For Fe2NiPt (Pmm2), the mean nearest-neighbour distance depends on biaxial strain in the (010) plane. The aim is a value of 2.5292 Å, within 0.0010 Å. The calculations are done with PBEsol in VASP. The settings at which a calculation may be performed are restricted to -1.5, -1, -0.5 and 0 %.

At -1 %, the first run yields 2.5192 Å. So far the result was too low. It is known that stretching a crystal usually moves its atoms apart. That pointed to 0 % as the next setting. The run gave 2.5314 Å. One result is above the target, the other below. They come from -1 % and 0 %. The next run is at -0.5 %, and it yields 2.5254 Å. Between -0.5 % and 0 % there is no other setting. The target, 2.5292 Å, falls between their results. Neither is close enough. The best result is 2.5314 Å, from 0 %. Interpolating linearly gives an estimate of about -0.18 %.

All runs are collected in the table below. The order is the order of calculation.

| strain (%) | mean nearest-neighbour distance (Å) |
|---|---|
| -1 | 2.5192 |
| 0 | 2.5314 |
| -0.5 | 2.5254 |